The minimum direct gap of MgO (rock salt) is calculated at several values of biaxial strain in the (001) plane with PBEsol in VASP 6.6.1, until it reaches 4.42 eV to within 0.02 eV. Runs can be carried out at 0, +0.8, +1.6 and +2.4 %, and nowhere in between.

A first run at 0 % yields 4.65 eV. A value above the target from the first run, taken at an end of the range, leaves only one direction open. Next in that direction is +1.6 %, with a result of 4.41 eV. As this is within the tolerance around the target, the search ends. An interpolation between the runs puts the point of exactly 4.42 eV at roughly +1.533 %.